The aim was to find the strain along [010] under uniaxial stress at which the band gap of TiGa2O5 (C2/c) reached 4.65 eV, within 0.01 eV. This was determined by calculations with PBE0 in VASP. The atomic positions and cell shapes were taken from an earlier relaxation with PBE. Only the settings -0.8, 0, +0.8 and +1.6 % were accessible to the calculations.

At 0 %, the initial calculation yielded 4.74 eV. The result exceeded the target. With only one run, the direction of change was not yet known, so a further run was made at +0.8 %, which gave 4.69 eV. Drawing a straight line through the two most recent results gave an estimate of about +1.44 %. At +1.6 %, the nearest setting available, the value was 4.65 eV. The value was within the tolerance, so the search concluded after three runs.

The table below lists each of these runs in the order in which it was performed.

```
strain (%)  band gap (eV)
0                    4.74
0.8                  4.69
1.6                  4.65
```